The aim here is to find the biaxial strain in the (110) plane at which SrLaGaO4 (I4mm) attains a mean nearest-neighbour distance of 2.115 Å, to within 0.002 Å. The answer comes from calculations with PBEsol, run in VASP. Within this study, a crystal can be computed at -1.5, -0.75, 0, +0.75 and +1.5 % only.

An initial run is made at 0 %, and it gives 2.104 Å. It is well established that stretching a crystal usually moves its atoms apart. As the current result was too low, the setting +1.5 % was the sensible next choice, and it returned 2.125 Å. A straight line through the last two runs reaches the target at about +0.79 %. The nearest available setting is +0.75 %, which gives 2.114 Å. The result falls within the tolerance, which concludes the search.

Taken together, the runs described above are set out in the table that follows, in chronological order.

```
strain (%)  mean nearest-neighbour distance (Å)
0                                         2.104
1.5                                       2.125
0.75                                      2.114
```